## Band gap of YGa3O6 (R3) as a function of biaxial strain in the (0001) plane

The question is: what biaxial strain in the (0001) plane brings the band gap of YGa3O6 (R3) to 2.77 eV, to within 0.01 eV? The calculations use PBE in the unnamed code. For this question, the set of allowed settings is fixed: -3, -2, -1 and 0 %.

We start at 0 %. The result is 2.66 eV.

The result of the first run, made at the edge of the range of settings, was below the target. This leaves settings on one side only. Of these, −1 % is run next, with the result 2.77 eV. The value is close enough to the target of 2.77 eV, so no further run is needed.